This search looks for a density of states near the Fermi level of 0.465 states/eV per atom, within 0.020 states/eV per atom, among 14 crystals of space group Imm2 that contain carbon. Each candidate is calculated in turn, using PBE in GPAW 26.7.0. Below is the volume per atom for each candidate. These values come from earlier calculations.

| candidate | volume per atom (Å³) |
|---|---|
| WSi2C3 | 11.4 |
| Si2C | 13.1 |
| Ta2CN | 11.2 |
| TiTa3NbC5 | 11.0 |
| TaWC2 | 11.0 |
| HfTa2Nb2C5 | 11.5 |
| Ge2C | 15.5 |
| Ge5C | 19.5 |
| WMoC2 | 10.4 |
| ZrHf2CN2 | 12.2 |
| Ti2Ta2NbC5 | 10.8 |
| Hf2TiCN2 | 11.4 |
| ZrHf4C2N3 | 12.2 |
| NbW3C4 | 10.7 |

In earlier results for crystals of space group Imm2 that contain carbon, the volume per atom and the density of states near the Fermi level mostly move in opposite directions. A larger volume per atom points to a lower density of states near the Fermi level. This guides the search.

1. First we calculate Ta2CN. The density of states near the Fermi level is 0.532 states/eV per atom.
2. The result is above the target. Next is ZrHf4C2N3, whose volume per atom is larger, at 12.2 Å³. It gives 0.268 states/eV per atom.
3. A straight line through the last two results points to a volume per atom of about 11.5 Å³. So HfTa2Nb2C5, with 11.5 Å³, is next. This gives 0.296 states/eV per atom.
4. This falls short. The next candidate, WSi2C3, has a smaller volume per atom of 11.4 Å³. Its result is 0.473 states/eV per atom.

The search is complete. This is the crystal it was looking for.